Using SIESTA with PBEsol+D3(BJ), we determined which strain along [001] under uniaxial stress brings the band gap of Bi2SeO2 (I4/mmm) to 0.511 eV, allowing a deviation of 0.006 eV. Runs are available at -2.4, -1.6, -0.8 and 0 % and at no other settings.

The initial setting of −2.4 % results in 0.384 eV. An undershoot at the very first run, which used the outermost setting, leaves a single direction open. Moving one step in that direction, to −0.8 %, gives 0.476 eV. A linear estimate based on the last two points places the target near −0.19 %. We therefore ran at 0 %, the closest setting available, and obtained 0.508 eV. With the target of 0.511 eV now matched within the tolerance, the search ends after three runs.